# Finding the thickness of a hydrogen-capped film with (110) faces that gives SiGe (zinc blende) the band gap I want

The question is at which thickness of a hydrogen-capped film with (110) faces the band gap of SiGe (zinc blende) reaches 1.251 eV, within 0.030 eV, and PBE calculations in CP2K are used to find it. Only 5.9, 9.9, 13.9 and 17.8 Å are available as settings for the runs.

The first run, at 13.9 Å, gives 1.086 eV.

The result lies below the target, and a second run at 9.9 Å is needed to see which way the value moves. It comes out at 1.238 eV. This is close enough to the target of 1.251 eV, and the search ends after two runs.